# Which of the sheets that contain bromine meets a target electron affinity?

Among 13 sheets that contain bromine, we seek one with an electron affinity of 6.0 eV to within 0.1 eV, calculating the electron affinity with rev-vdW-DF2 in VASP for one candidate at a time.

For each candidate, the mean nearest-neighbour distance is already available from earlier calculations and is reported below.

| candidate | form | mean nearest-neighbour distance (Å) |
|---|---|---|
| Ge2PBr | 2 layers | 2.5005 |
| CdNi2Br6 | single layer | 2.5669 |
| CdBr2 | 3 layers | 2.8026 |
| CdPbBr4 | 2 layers | 2.8589 |
| WBr2O2 | 2 layers | 2.0858 |
| CrFeBr6 | 2 layers | 2.5075 |
| Ni2BrCl3 | single layer | 2.4083 |
| CrCoS2Br2 | single layer | 2.3458 |
| CrBrO | single layer | 2.1402 |
| Sn2AsBr | single layer | 2.7734 |
| WMoBr4O4 | 2 layers | 2.0562 |
| InBr | single layer | 3.0161 |
| GaSBr | 2 layers | 2.4629 |

For sheets that contain bromine, earlier data suggest that the electron affinity is mostly smaller where the mean nearest-neighbour distance is larger, which is used to direct the search.

1. We begin with Ni2BrCl3, for which the electron affinity is 5.6 eV.
2. As this falls short of the target, a crystal with a smaller mean nearest-neighbour distance is chosen next: CrCoS2Br2, with 2.3458 Å, which gives 5.7 eV.
3. Joining the two most recent results with a straight line indicates a mean nearest-neighbour distance of roughly 2.1583 Å. CrBrO, at 2.1402 Å, is the closest remaining choice and returns 4.9 eV.
4. Contrary to expectation, CrBrO takes the result further from the target. The mean nearest-neighbour distance is thus not all that matters, and the search proceeds. With the value too low, a smaller mean nearest-neighbour distance is sought, and WMoBr4O4 (2.0562 Å) is selected. It returns 6.0 eV.

As this matches the target within the tolerance, the crystal sought has been found and the search terminates.